Finding the pressure that gives LiI (rock salt) a chosen density

This section determines the pressure that brings the density of LiI (rock salt) to 4.52 g/cm³ within 0.03 g/cm³. The calculations use r2SCAN in VASP. The calculations cover only the settings 0, 1, 2, 3 and 4 GPa.

The search opens with a run at 3 GPa. It yields 4.60 g/cm³.

So far the value is too high. Given that pressure raises the density, the search turns to 2 GPa, where the calculation yields 4.45 g/cm³.

The settings 2 GPa and 3 GPa are neighbours, and the target 4.52 g/cm³ lies between their results, yet neither result falls within the tolerance. The closer of the two is 2 GPa, with 4.45 g/cm³. A straight line between the two results reaches the target at about 2.5 GPa.